For MgC2 (rutile), the biaxial strain in the (110) plane is varied until the density comes to 2.043 g/cm³ within 0.004 g/cm³, with each run calculated by r2SCAN in the unnamed code. We can run the calculations at -0.8, 0, +0.8 and +1.6 %, and at no other settings.

Starting at +0.8 %, the calculation gives 2.071 g/cm³.

At present the value is too high. Physics tells us that stretching a crystal usually lowers its density, so +1.6 % comes next. Its result is 2.043 g/cm³.

The search is complete after two runs, since the value meets the tolerance.